Which of 15 crystals that contain sulfur has a band gap of 0.54 eV within 0.10 eV? To answer this, candidates were calculated one after another using LDA as implemented in GPAW.

The table below lists the candidates together with their mean atomic mass, which is known in advance.

| candidate | mean atomic mass (u) |
|---|---|
| RbLaS2 (R-3m) | 72.12 |
| GeSn2PbSe2S2 (P4/mmm) | 92.41 |
| Zr2Te2SeS (P3m1) | 91.45 |
| HfTeS (P3m1) | 112.72 |
| Ce2SnS5 (Pbam) | 69.91 |
| Mg8SeS7 (P3m1) | 31.11 |
| SnS2 (R-3m) | 60.94 |
| GaGeSbS4 (I-4m2) | 56.05 |
| SnS2 (I-42d) | 60.94 |
| Mg2CdS3 (I-4m2) | 42.87 |
| ZnPb2SeS2 (Cm) | 103.81 |
| Hg8SeS7 (P3m1) | 119.26 |
| ZnS (zinc blende) | 48.72 |
| Re2Te2SeS (P3m1) | 123.11 |
| Ga2In2Se3S (P3m1) | 79.76 |

The choice of the next candidate draws on earlier results for crystals that contain sulfur, in which a higher mean atomic mass was mostly accompanied by a smaller band gap.

Starting with ZnS, the calculated band gap is 2.15 eV. Since the result is too high, a candidate with a higher mean atomic mass was selected, namely GeSn2PbSe2S2 (92.41 u), which gives 0.00 eV. The last two results, connected by a straight line, point to a mean atomic mass of around 81.44 u. Of those remaining, Ga2In2Se3S lies nearest at 79.76 u and yields 0.54 eV. This crystal meets the requirement, and no further candidates were examined.